Target: a shear modulus of 18 GPa, within 1 GPa. The candidates are 9 crystals that contain lithium. Their shear modulus is calculated one by one with SevenNet-0 in SevenNet 0.13.0.

Earlier calculations supply the formation energy. The table gives it for every candidate.

```
candidate      structure  formation energy (eV/atom)
KLi4TaO5             P-1                       −2.31
Li2Zn2PN             R3m                       −0.32
Ba2LiAlO4         P4/mmm                       −2.46
LiSc2NbO6             Pm                       −2.96
Li2AgAuO2           Fmmm                       −1.03
Li4Mg2ZnCdAg8       P2/m                       −0.22
NaLiSc2F8           P2/m                       −3.49
LiMg           CsCl type                       −0.05
LiSn2BiO6             R3                       −1.59
```

Among crystals that contain lithium, a higher formation energy mostly goes with a lower shear modulus. Earlier results show this. The choice of candidate follows from it.

A first calculation for Li2Zn2PN gives 16 GPa. Too low. The next pick is Li2AgAuO2, whose formation energy is lower, at −1.03 eV/atom. The result is 19 GPa. This is the crystal sought. The search is complete.